This search concerns YPtSb (half-Heusler): which share of Y replaced by Sc brings its band gap to 0.352 eV, within 0.020 eV? Each run is a calculation with PBEsol in Quantum ESPRESSO. Calculations are possible at 0, 25, 50, 75 and 100 % and at no other settings.

The first run, at 75 %, gives 0.650 eV.

Since the result lies above the target and the direction is not yet known, a second run is made at 50 %, giving 0.609 eV.

Moving in the same direction, the next run is made at 25 %, since the last step fell short. The result is 0.505 eV.

The change was in the right direction but too small. A run further on, at 0 %, gives 0.361 eV.

Since this is within the tolerance, the search is closed, having taken four runs in total.